Finding the strain along [11-20] under uniaxial stress that gives CrNiTe2 (P-3m1) a target transverse strain

Using VASP at the PBEsol level, we search for the strain along [11-20] under uniaxial stress that brings the transverse strain of CrNiTe2 (P-3m1) to 0.7 % within 0.1 %. Within this study, simulations are restricted to -3, -1.5, +1.5 and +3 %.

Starting from -1.5 %, the result is 0.5 %.

Because a crystal that is stretched in one direction usually shrinks across it, a result that is too low points to -3 % as the next setting. This run gives 1.0 %. No setting meets the tolerance. The target of 0.7 % lies between the results for the neighbouring settings -3 % and -1.5 %, yet neither is close enough. The closest is -1.5 %, with 0.5 %. A straight line between the two results reaches the target at about -2.1 %.